At what biaxial strain in the (10-10) plane does HfSiC2 (P6_3mc) reach a maximum zone-centre phonon frequency without LO shift of 824 cm⁻¹, to within 1 cm⁻¹? Calculations with PBEsol in VASP 6.6.1 can settle this. For this one, runs can be done at 0, +0.5, +1 and +1.5 % and nowhere in between.

The first run, at 0 %, gives 839 cm⁻¹.
Too high on the first try, and that try was already at one end of the range. So the remaining candidates all lie on one side, and the next run uses +0.5 %, giving 832 cm⁻¹.
The linear estimate through the last two runs is about +1.07 %. Running the nearest setting, +1 %, gives 825 cm⁻¹.
That is within the tolerance, so the search stops here.